### Search for the pressure that yields a target minimum direct gap in PF3 (P6_3)

The pressure required for the minimum direct gap of PF3 (P6_3) to reach 5.870 eV, within a tolerance of 0.004 eV, is located by a series of optB88-vdW runs in SIESTA 5.4.2. The crystal structures had been relaxed beforehand with rev-vdW-DF2. Runs could be performed at 0, 1, 2, 3 and 4 GPa only.

A value of 5.852 eV results from the initial calculation at 3 GPa. As this value lies below the target and the direction of change is not yet known, a second run is performed at 4 GPa, giving 5.847 eV. A linear estimate from the last two runs places the target near -0.6 GPa, so the closest available setting, 0 GPa, is used next and yields 5.931 eV. The results at 0 GPa and 3 GPa lie on either side of the target, so 2 GPa is chosen next. It yields 5.859 eV. Since the target lies between the results at 0 GPa and 2 GPa, a run at 1 GPa is performed next, yielding 5.868 eV. This result is within the tolerance, so the search was concluded.